For CuAg5Sn2 (Pmm2), we want the biaxial strain in the (010) plane that gives a volume per atom of 17.60 Å³ within 0.02 Å³. Calculations with vdW-DF-cx in SIESTA settle this. Runs are possible only at the following settings: -3, -2, -1 and 0 %.

At 0 %, the first result is 17.77 Å³.

The value so far is too high. Since stretching a crystal usually gives it more volume, the next run uses -1 %, which gives 17.61 Å³. This meets the target of 17.60 Å³ within the tolerance, so no further runs are needed. In total the search took two runs.